## Candidates for a given density among crystals that contain arsenic

It is to be found which of 11 crystals that contain arsenic reaches a density of 6.55 g/cm³ to within 0.10 g/cm³. For this, PBEsol calculations in ABINIT are run on one candidate at a time.

The mean atomic mass of each candidate is already known and is listed below.

```
candidate            mean atomic mass (u)
In3As2N (I-4m2)                     84.72
Au6AsPS6 (R3)                      105.72
In3CuAs2Se2 (P-4m2)                 89.47
ZnSnAs2 (I-42d)                     83.48
LuAsO4 (I4_1/amd)                   52.31
AlGa3As2P2 (Pm)                     55.99
GaSb2AsP2 (I-4m2)                   75.02
AlGa2As2P (P3m1)                    57.87
AlGa3AsP3 (Amm2)                    50.50
NaMgAs (P4/nmm)                     40.74
GaInAsP (Pmn2_1)                    72.61
```

Earlier results for crystals that contain arsenic show that those with a higher mean atomic mass mostly have a higher density. This trend is used to guide the choice of candidates.

1. A first calculation was made for ZnSnAs2, giving 5.54 g/cm³.
2. To bring the result up, a candidate with a higher mean atomic mass is needed. The next calculation is for Au6AsPS6, with a mean atomic mass of 105.72 u, and gives 8.57 g/cm³.
3. A linear estimate from the last two results places the target near a mean atomic mass of 90.89 u. The closest remaining candidate is In3CuAs2Se2, at 89.47 u, for which 5.68 g/cm³ was obtained.

The search has been concluded without a match. On the basis of the results obtained so far and the rule used to guide the search, the wanted crystal is expected to have a mean atomic mass between 89.47 u and 105.72 u, but none of the untried candidates falls in that range. The closest result, 5.68 g/cm³, was obtained for In3CuAs2Se2.